Target: a maximum zone-centre phonon frequency without LO shift of 170.84 cm⁻¹ ± 20.00 cm⁻¹. Candidates: 14 crystals of space group Imm2. Method: PET-OMat-S, UPET 0.3.1, one candidate per run.

For each candidate the mean atomic mass is known in advance. The table gives these values.

\begin{tabular}{lr}
\hline
candidate & mean atomic mass (u) \\
\hline
Pb3TeSeS & 143.37 \\
Ti3MoCN & 44.26 \\
MgHg2Te3 & 134.71 \\
CoNiCu & 60.39 \\
Al7As2P3N2 & 32.83 \\
GePb5C4 & 115.67 \\
CoPdPt & 120.14 \\
Ca2MgCdPd & 64.66 \\
ZrHfWN3 & 82.60 \\
Hg5Te3Se2 & 154.37 \\
GaIn4As2P3 & 77.18 \\
Bi3N5 & 87.12 \\
Al3PN2 & 23.32 \\
TiAl2Cu & 41.34 \\
\hline
\end{tabular}

Earlier results for crystals of space group Imm2 show that those with a higher mean atomic mass mostly have a lower maximum zone-centre phonon frequency without LO shift. This guides the choice of candidates.

The calculation of CoPdPt, as first candidate, yields 196.36 cm⁻¹. Too high. Moving to a higher mean atomic mass, the search takes MgHg2Te3, whose mean atomic mass is 134.71 u, and obtains 234.48 cm⁻¹. Deviation from the rule for MgHg2Te3: result further from target. The mean atomic mass is not all that counts. Search continued. Since the value lies above the target, Hg5Te3Se2 is chosen for its higher mean atomic mass of 154.37 u. Its result is 154.89 cm⁻¹. This is the crystal that was sought, and the search ends.